## Screening crystals that contain cadmium for a target Young's modulus

Which of 10 crystals that contain cadmium has a Young's modulus of 110.6 GPa, within 6.0 GPa? The Young's modulus is calculated with r2SCAN in the unnamed plane-wave code, one candidate at a time. We begin from earlier calculations, which give the following mean nearest-neighbour distance for the candidates.

```
candidate            mean nearest-neighbour distance (Å)
CdTiO3 (R3c)                                       1.938
Mg2Cd2TeSe3 (P3m1)                                 2.627
BaNa2CdSb2 (Pmc2_1)                                3.152
Cd2SnO4 (spinel)                                   2.071
ZnCd3O4 (P-43m)                                    2.061
MnCd2Re5Ge4 (Cmmm)                                 2.610
K2ZnCdP2 (P-6m2)                                   2.798
GaInCdTe4 (I-4)                                    2.697
CdHg2Te2Se (P3m1)                                  2.760
Cd2SeO (P-4m2)                                     2.383
```

In crystals that contain cadmium, as earlier results show, the Young's modulus is mostly lower where the mean nearest-neighbour distance is larger. This points to which candidate to take.

Our first choice is GaInCdTe4, and its Young's modulus is 40.8 GPa.

To bring the value up, we pick a crystal whose mean nearest-neighbour distance is smaller: Cd2SeO, at 2.383 Å. The result is 44.3 GPa.

Since the value is too low, we choose CdTiO3, whose mean nearest-neighbour distance is smaller, at 1.938 Å. Its result is 175.9 GPa.

The linear estimate from the last two results is a mean nearest-neighbour distance of about 2.159 Å. Of the crystals left, Cd2SnO4, at 2.071 Å, is nearest, and it gives 111.8 GPa.

This is the crystal we were looking for, so the search ends here.